# Finding the biaxial strain in its plane that gives CaZnCl4 (single layer) the wanted band gap

Question: at which biaxial strain in its plane does CaZnCl4 (single layer) reach a band gap of 3.96 eV, to within 0.03 eV? The answer comes from PBE+D4 calculations run in CP2K. The available runs cover 0, +0.75, +1.5 and +3 %, and nothing in between or beyond.

Starting at 0 %, we get 4.20 eV.
An extreme setting was tried first. The value there is too high. Only one direction is left open. Setting +0.75 % is run next. It yields 4.12 eV.
Right direction, too small a step. A run further along, at +3 %, comes out at 3.91 eV.
The target lies between the results at +0.75 % and +3 %, so the next run is at +1.5 %, in between. It gives 4.05 eV.
No setting hits the target of 3.96 eV. The results for +1.5 % and +3 %, which are neighbours, lie on either side of it, but neither is within the tolerance. The closer of the two is +3 %, with 3.91 eV. A straight line between the two results reaches the target at about +2.46 %.